Which strain along [0001] under uniaxial stress gives GaIn5P6 (P3m1) the wanted mean nearest-neighbour distance

The question is at which strain along [0001] under uniaxial stress the mean nearest-neighbour distance of GaIn5P6 (P3m1) reaches 2.497 Å, within 0.001 Å. I answered it with PET-OMat-S+D3(BJ) calculations in UPET. The available settings for runs are -1.5, -0.75, 0, +0.75 and +1.5 %, and no others.

At +0.75 %, the first run gives 2.502 Å.

The value so far is too high. Since stretching a crystal usually moves its atoms apart, the next run was -0.75 %, which gave 2.497 Å.

This meets the target of 2.497 Å within the tolerance, and the search stops after two runs.